Selecting from films that contain zinc by ionisation energy

The aim is to find, among 12 films that contain zinc, one with an ionisation energy of 5.530 eV (tolerance 0.040 eV). Each candidate is calculated in turn with PBE in GPAW. Below are the band gaps of the candidates, as found in earlier calculations.

\begin{tabular}{lrrr}
\hline
candidate & crystal structure & film & band gap (eV) \\
\hline
HgZnTe2(11-20) & R3m & 9.1 Å & 1.1 \\
ZnF2(110) & rutile & 10.2 Å & 3.0 \\
ZnCd2SeS2(010) & Imm2 & 6.2 Å & 1.5 \\
MgZnTe2(11-20) & P3m1 & 11.2 Å & 2.1 \\
Mg2Zn8Te5S5(11-20) & – & 8 Å, Te at the surface & 2.3 \\
MgZnCdO3(001) & – & 9 Å, Cd at the surface & 0.2 \\
ZnHgS2(11-20) & R3m & 8.1 Å & 1.4 \\
Zn2CdHgS4(11-20) & P3m1 & 8.0 Å & 1.7 \\
MgZnO2(100) & Pmn2\_1 & 8.3 Å & 2.1 \\
Mg2ZnCdO4(11-20) & P3m1 & 8.4 Å & 1.6 \\
ZnCdSeS(11-20) & P3m1 & 4.1 Å & 2.5 \\
ZnCd2S3(100) & I-4m2 & 6.1 Å & 1.8 \\
\hline
\end{tabular}

Earlier results for films that contain zinc show that those with a larger band gap mostly have a higher ionisation energy, which guides the choice. We start with ZnCdSeS(11-20), which gives 6.127 eV. Too high. Next is MgZnTe2(11-20), with the smaller band gap of 2.1 eV, giving 5.522 eV. The target, 5.530 eV, is met within tolerance, so the search ends with this crystal after two runs.